# GaIn2Se2S (Cm): choice of share of In replaced by Al for a target lattice parameter b

Question: which share of In replaced by Al brings the lattice parameter b of GaIn2Se2S (Cm) to 3.8248 Å, within 0.0100 Å? Method: PBE+D3(BJ) in SIESTA. Runs are available only at 0, 25, 50, 75 and 100 %.

The search starts at 25 %. The result there is 3.8485 Å. The result is too high. With only one point, the direction is unknown. A second run at 75 % gives 3.7458 Å.

The target is bracketed by 25 % and 75 %. A run at 50 %, inside that range, gives 3.7885 Å. Between 25 % and 50 % there is no further setting. The target of 3.8248 Å lies between their two results. Each misses it by more than the tolerance. The closer is 25 %, giving 3.8485 Å. A linear estimate places the target near 35 %.